**The band gap across crystals of two elements and the search for a desired value**

Calculations with VASP 6.6.1, using PBE+D3, are performed candidate by candidate in order to find which of 15 crystals of two elements has a band gap of 5.424 eV, within 0.200 eV. Structural relaxation had been carried out in advance with PBEsol. The candidates, together with their mean atomic mass, already known, are set out below.

\begin{tabular}{lr}
\hline
candidate & mean atomic mass (u) \\
\hline
SiGe7 (C2/m) & 67.1 \\
Al2O3 (R3m) & 20.4 \\
Sr3As4 (Fdd2) & 80.4 \\
SiO2 (Cc) & 20.0 \\
ZnCu (R-3m) & 64.5 \\
GeSn (R-3m) & 95.7 \\
InN (zinc blende) & 64.4 \\
BaTe3 (P-42\_1m) & 130.0 \\
ZnS (wurtzite) & 48.7 \\
Sn3Sb4 (P6\_3/m) & 120.5 \\
AgAu4 (C2/m) & 179.2 \\
SiO2 (P4\_12\_12) & 20.0 \\
Ga2O3 (C2/m) & 37.5 \\
Al11Cd (Amm2) & 34.1 \\
TeO2 (P4\_32\_12) & 53.2 \\
\hline
\end{tabular}

In earlier results for crystals of two elements, the mean atomic masses and band gaps have mostly moved in opposite directions, a higher mean atomic mass usually meaning a smaller band gap. The selection follows this pattern.

Starting with SiGe7, one obtains a band gap of 0.252 eV. The value lies below the target, and SiO2 (P4_12_12), whose mean atomic mass of 20.0 u is lower, is tried next. The result is 5.611 eV. The target of 5.424 eV is matched to within the tolerance, and the search among the crystals stops here.